### Setting the volume per atom of Cs2AgSbCl6 (Fm-3m) by pressure

For Cs2AgSbCl6 (Fm-3m), we look for the pressure that brings the volume per atom to 29.94 Å³, to within 0.20 Å³, using PBE calculations in CP2K 2026.2. Runs can be done only at 0, 2, 4 and 6 GPa, and at no other settings.

We start at 0 GPa, which gives 32.13 Å³. 4 GPa comes next, because the value is too high and pressure lowers the volume per atom. This run gives 28.54 Å³. A linear estimate from the last two runs points to about 2.4 GPa. The closest setting we can use is 2 GPa, and it gives 30.00 Å³. This result is within tolerance, and the search is done.